Finding the right pressure for a target mean nearest-neighbour distance in Ba2N (R-3m)

Using PET-OMat-S in UPET 0.3.1, I looked for the pressure at which the mean nearest-neighbour distance of Ba2N (R-3m) equals 2.782 Å to within 0.002 Å. Only the following settings could be computed: 0, 0.5, 1 and 2 GPa.

At 0 GPa, the result is 2.787 Å.

So far the value was too high. It is well established that pressure usually brings the atoms closer together, so the next setting to try was 0.5 GPa, and it gave 2.775 Å.

So the target of 2.782 Å cannot be hit with the settings on offer. It lies between the results for the neighbours 0 GPa and 0.5 GPa, neither within the tolerance. The best of the two is 0 GPa, with 2.787 Å. If the value changed in a straight line between them, it would reach the target at about 0.21 GPa.